At which strain along [001] under uniaxial stress does the birefringence of Sr2ZrTiO6 (I4/m) reach 0.018, within 0.001? Calculations with r2SCAN+D3(BJ)-ATM in the unnamed code answer this. The crystal structures had been relaxed with r2SCAN before these calculations. Runs can only be done at -1, -0.5, 0, +0.5 and +1 %. Nothing in between is available.

At 0 %, the first calculation yields 0.015. With the value too low and no trend from one run, the next calculation at −1 % gives 0.022. A straight line through the last two runs reaches the target at about −0.43 %. The nearest available setting is −0.5 %, which gives 0.018. The target of 0.018 is met within the tolerance, and the search finishes after three runs.